Calculations with PBE+D3(BJ) in GPAW 26.7.0 are made one candidate at a time, to find which of 12 sheets that contain niobium has a work function of 5.51 eV, within 0.03 eV. Each candidate's mean nearest-neighbour distance has been calculated before, and the values are listed below.

| candidate | form | mean nearest-neighbour distance (Å) |
|---|---|---|
| ScNbS4 | 2 layers | 2.459 |
| NbWO4 | single layer | 2.036 |
| YNbSe4 | 3 layers | 2.625 |
| NbS2 | parallel, S over S | 2.466 |
| NbWSeS3 | 2 layers | 2.444 |
| NbWSe2S2 | 2 layers | 2.462 |
| NbSe2 | parallel, Se over Se | 2.593 |
| NbMoS4 | 2 layers | 2.418 |
| NbAlTe4 | single layer | 2.765 |
| HfNb3S8 | 2 layers | 2.479 |
| NbSnSe2S2 | single layer | 2.526 |
| TaNbPdS6 | 2 layers | 2.405 |

Earlier results for sheets that contain niobium show that those with a larger mean nearest-neighbour distance mostly have a smaller work function, which helps guide the choice.

1. To begin, NbWO4 is calculated. Its work function is 7.18 eV.
2. Since the value is above the target, NbSnSe2S2 follows, its mean nearest-neighbour distance of 2.526 Å being larger. It returns 5.51 eV.

The search stops at NbSnSe2S2, whose value of 5.51 eV meets the target.